**Finding the share of Te replaced by S that gives CdTe (zinc blende) the wanted density**

The question is at which share of Te replaced by S the density of CdTe (zinc blende) reaches 5.2 g/cm³, within 0.1 g/cm³. We answer it with PET-OMAD-S calculations in UPET. Runs exist for 0, 25, 50, 75 and 100 %. Those are the only settings we can pick from.

So first we try 25 %. That gives 5.7 g/cm³. We're above the target, and from one run we can't see which way to go. The next run, at 0 %, gives 5.8 g/cm³.

Since the step went the wrong way, the next run goes to the other side, at 75 %, and gives 5.2 g/cm³. That meets the target of 5.2 g/cm³ within the tolerance. The search took three runs in total.